# AlIn2AsP2 (P3m1): finding the pressure that gives a chosen lattice parameter a

Which pressure brings the lattice parameter a of AlIn2AsP2 (P3m1) to 4.1388 Å, within 0.0020 Å? Calculations with GFN1-xTB, carried out in tblite, settle this. Only the settings 0, 0.5, 1 and 2 GPa can be computed.

A first calculation at 0.5 GPa gives 4.1287 Å.

At this stage the value is too low. Because pressure usually shortens the lattice parameters, the search moves to 0 GPa. The result is 4.1384 Å.

The tolerance is satisfied. The search therefore ends.